Let's find, for GaAlP2 (P3m1), the share of P replaced by Se at which the lattice parameter a is 3.8160 Å, allowing 0.0010 Å either way. The calculations are done with PET-OMAD-S+D3(BJ) in UPET 0.3.1. Here the choice is fixed in advance: a run is possible at 0, 2.78, 5.56 and 12.5 % and at no other setting.

The first run, at 5.56 %, gives 3.8207 Å. That's too high, and from one run we can't tell which way to move, so the next run is at 2.78 %. It gives 3.8165 Å. This one meets the target, since 2.78 % gives 3.8165 Å, and we needed two runs to get there.